# A computational search of films that contain antimony for a specified work function

We search 10 films that contain antimony for one with a work function of 4.343 eV to within 0.020 eV, computing each candidate in turn with PBEsol in Quantum ESPRESSO.

The table lists the mean nearest-neighbour distance for every candidate, taken from previous calculations.

```
candidate	crystal structure	film	mean nearest-neighbour distance (Å)
NbGeSb(100)	P4/nmm	3.7 Å	2.6508
Sc2AlIn3Sb2N4(010)	–	10 Å, Sb at the surface	2.2487
AlSb(100)	Cmcm	5.5 Å	2.6965
YSb(110)	rock salt	10.8 Å	3.0132
MnSb(10-10)	NiAs type	3.4 Å	2.6415
NiSb(11-20)	NiAs type	5.9 Å	2.5139
B5Sb2AsP2(11-20)	R3m	5.2 Å	1.9902
NiCuSb2(11-20)	P-3m1	6.1 Å	2.5338
GaInBiSb(11-20)	R3m	6.8 Å	2.7385
NbSb2(010)	C2/m	3.6 Å	2.6527
```

Prior data on films that contain antimony link a larger mean nearest-neighbour distance with a smaller work function in most cases. This relation directs the search.

1. Starting with B5Sb2AsP2(11-20), we obtain a work function of 5.281 eV.
2. Too high: the next candidate needs a larger mean nearest-neighbour distance. YSb(110), at 3.0132 Å, yields 4.064 eV.
3. Linear estimation gives a mean nearest-neighbour distance of about 2.7787 Å for the target. Among the candidates left, GaInBiSb(11-20) lies nearest at 2.7385 Å, and its result is 4.428 eV.

No remaining candidate has a mean nearest-neighbour distance in the expected range of 2.7385 Å to 3.0132 Å, a range that follows from the results and the search rule together. The search therefore stops after three runs. The closest result is 4.428 eV, for GaInBiSb(11-20).